**Screening crystals of three elements by density**

Among 12 crystals of three elements, one with a density of 6.867 g/cm³ is sought, within 0.300 g/cm³. The density comes from PBE runs in VASP, one candidate after the other. The table lists the known mean atomic mass for each candidate.

```
candidate          mean atomic mass (u)
Ag2BrF (Pmmn)                     78.66
LaPd2Sb2 (P4/nmm)                119.05
Zr2Hf5N7 (C2/m)                   83.78
Si5GeC6 (P3m1)                    23.76
NaYBi (I4/mmm)                   106.96
YPt2Si2 (P4/nmm)                 107.05
CrTeC (Pmn2_1)                    63.87
Al4CoNi (P4/nmm)                  37.59
Na4BrCl3 (Pm-3m)                  34.78
Cr3Fe3Bi2 (P-6m2)                 92.69
BC2O (P222_1)                     12.71
Si3Ge5Sn2 (Cm)                    68.48
```

For crystals of three elements, earlier results link a higher mean atomic mass to a higher density in most cases, which helps pick the next candidate.

1. The first candidate is Cr3Fe3Bi2, with a density of 9.572 g/cm³.
2. Above the target. CrTeC has a lower mean atomic mass, 63.87 u, and gives 6.883 g/cm³.

This is the crystal that was looked for, so the search ends.